At what biaxial strain in the (0001) plane does Ti3GeC2 (P6_3/mmc) reach an in-plane stress of 2.8 GPa, to within 0.6 GPa? Calculations with PBEsol in the unnamed code can settle this. The settings available are -1.5, -0.75, +0.75 and +1.5 %. No other values can be run.

The run at +1.5 % is the starting point, and it yields 6.0 GPa. The value so far is too high. Since more stretching needs more tensile stress, the next setting to try is -0.75 %, and that gives -3.2 GPa. A straight line through the last two runs reaches the target at about +0.72 %. The nearest available setting is +0.75 %, which gives 3.1 GPa. So +0.75 % does it, with 3.1 GPa. That took three runs in total.

Below is a summary of every calculation mentioned above, listed in the order it was done.

\begin{tabular}{lr}
\hline
strain (\%) & in-plane stress (GPa) \\
\hline
1.5 & 6.0 \\
-0.75 & -3.2 \\
0.75 & 3.1 \\
\hline
\end{tabular}